This section searches 8 crystals of space group Pmn2_1 that contain fluorine for a band gap of 0.95 eV, with a tolerance of 0.20 eV. Each candidate is calculated in turn with GLLB-SC using GPAW 26.7.0. The crystal structures used in these calculations had previously been relaxed with rev-vdW-DF2.

The table below lists each candidate together with its mean atomic mass, which is known beforehand.

| candidate | mean atomic mass (u) |
|---|---|
| SiSnS2F2 | 41 |
| Sn2AsF | 83 |
| SiSnSe2F2 | 57 |
| Ge2NF | 45 |
| MgGeF4 | 29 |
| SiSnTe2F2 | 73 |
| MgSnF4 | 37 |
| MgPbF4 | 51 |

For crystals of space group Pmn2_1 that contain fluorine, earlier results indicate that the mean atomic mass and the band gap mostly move in opposite directions: a higher mean atomic mass tends to accompany a smaller value of band gap. The choice of candidates follows this. First, Sn2AsF is calculated, giving a band gap of 0.71 eV. The result lies below the target. The search therefore moves to SiSnTe2F2, whose mean atomic mass is lower at 73 u, and obtains 1.09 eV. With this result the search for a crystal matching 0.95 eV is complete.